# Search over share of As replaced by P for a target density in AlInBiAs (R3m)

The question is at which share of As replaced by P the density of AlInBiAs (R3m) reaches 5.35 g/cm³, within 0.01 g/cm³. Calculations with PBE in the unnamed plane-wave code answer it. Runs are available only at 0, 33.3, 66.7 and 100 %.

The first setting is 33.3 %. It gives 5.55 g/cm³. This is too high. One run does not show which way to go, so a second run is made at 0 %. It gives 5.64 g/cm³.

The last change took the value further from the target. The next setting is 66.7 %. There the value is 5.45 g/cm³. The step went the right way. It did not reach the target, so 100 % is next. It gives 5.35 g/cm³. This is within the tolerance of the target, so the search stops.